Which of 14 indium-doped crystals that contain tin has a substitution energy of 0.8 eV, within 0.1 eV? Calculations with PET-OMat-S in UPET 0.3.1 answer this, one candidate at a time. For each of the candidates, the change in volume per atom has been determined in previous calculations. The values are as follows.

```
candidate	crystal structure	defect	change in volume (%)
MgSnSb2	R3m	In-doped, cell of 28 atoms	-0.29
SnPb3S4	Cmmm	In-doped, cell of 32 atoms	-0.58
Si3GeSn2N8	Pm	In-doped, cell of 28 atoms	-0.09
SiGe5Sn2	P3m1	In-doped, cell of 32 atoms	-0.13
LiPt2Sn	P6_3/mmc	In-doped, cell of 32 atoms	1.45
Si2SnO6	C2	In-doped, cell of 36 atoms	0.15
ZnSnAs2	I-42d	In-doped, cell of 32 atoms	2.12
Sn2PbSe2S	P3m1	In-doped, cell of 24 atoms	-1.04
Ge3SnTe3Se	Pm	In-doped, cell of 32 atoms	-0.63
Mg2SnO4	Imma	In-doped, cell of 28 atoms	1.00
GeSnO4	Pmn2_1	In-doped, cell of 24 atoms	1.45
Ge2Sn4Te5Se	P3m1	In-doped, cell of 36 atoms	-0.61
ZnHgSn2Sb4	I-4	In-doped, cell of 32 atoms	-0.40
LiSn2SbO6	R3	In-doped, cell of 30 atoms	-0.46
```

Previous calculations on indium-doped crystals that contain tin indicate that the substitution energy is mostly higher where the change in volume per atom is larger. This relation, limited to indium-doped crystals that contain tin, is used to choose the next candidate. We begin with In-doped SiGe5Sn2, for which the calculation gives 0.4 eV. This is too low, so a crystal with a larger change in volume per atom comes next: In-doped Si2SnO6, whose change in volume per atom is 0.15 %. It gives 1.6 eV. Joining the last two results by a straight line suggests a change in volume per atom of about −0.04 % for the target. Among the crystals not yet calculated, In-doped Si3GeSn2N8, with −0.09 %, lies nearest, and its result is 1.1 eV. With the value of 1.1 eV for In-doped Si3GeSn2N8 as the nearest result, the search has reached its end. What has been computed so far, read together with the rule that shaped the search, requires a change in volume per atom between −0.13 % and −0.09 %. Among the candidates still untried, none has a change in volume per atom in that range.